For BaTe (rock salt), which share of Ba replaced by Sr gives a band gap of 2.40 eV, within 0.01 eV? We answer this with calculations in GPAW, using HSE06@PBE. The calculations use structures that had previously been relaxed with PBEsol. A run may be requested at 0, 25, 50, 75 and 100 %, but not at any other setting.

The first run, at 75 %, gives 2.30 eV. Too low, then. Since one run alone does not indicate the direction, we make a second at 100 % and obtain 2.39 eV. This is within the tolerance of the target, and the search is complete.